### Crystals that contain mercury with a prescribed maximum zone-centre phonon frequency without LO shift

Which of the 13 crystals that contain mercury has a maximum zone-centre phonon frequency without LO shift of 252.1 cm⁻¹, within 20.0 cm⁻¹, is found by calculating candidates in turn with SevenNet-l3i5 in SevenNet 0.13.0.

The table gives the volume per atom of the candidates, taken from earlier calculations.

| candidate | volume per atom (Å³) |
|---|---|
| HgSe (P3_221) | 29.03 |
| Cu2HgSiTeSeS2 (Cm) | 22.84 |
| AuHg2PtGe2 (R-3m) | 22.82 |
| Li2Hg2Sn2Sb3As (Fmm2) | 29.39 |
| HgGeO3 (R32) | 12.25 |
| Ca2MgCd2HgO6 (Cm) | 15.79 |
| Cu2HgSiO4 (Pmn2_1) | 12.60 |
| Mg2HgO3 (Immm) | 11.68 |
| Mn2Ni4HgSi (R-3m) | 12.72 |
| MgCd2Hg3Se6 (P3m1) | 29.95 |
| MgHgSe2 (R3m) | 29.02 |
| Hg6Se5S (R3) | 30.24 |
| Zn2HgO3 (Cm) | 14.27 |

In earlier results for crystals that contain mercury, the volume per atom and the maximum zone-centre phonon frequency without LO shift mostly move in opposite directions: a larger volume per atom, a lower maximum zone-centre phonon frequency without LO shift. This trend guides the search among the candidates. Zn2HgO3 is calculated first and gives 520.6 cm⁻¹. Since the value exceeds the target, we move to a larger volume per atom and take Cu2HgSiTeSeS2, whose volume per atom is 22.84 Å³. The result is 450.3 cm⁻¹. The last result is too high, so the next candidate has a larger volume per atom: Hg6Se5S, with 30.24 Å³. It gives 220.9 cm⁻¹. The linear estimate from the last two results is a volume per atom of about 29.23 Å³. The closest remaining candidate is Li2Hg2Sn2Sb3As, at 29.39 Å³, which gives 222.0 cm⁻¹. The value is below the target. The next candidate, MgHgSe2, has a smaller volume per atom of 29.02 Å³ and yields 252.4 cm⁻¹. This is the crystal that was looked for. The search took five runs.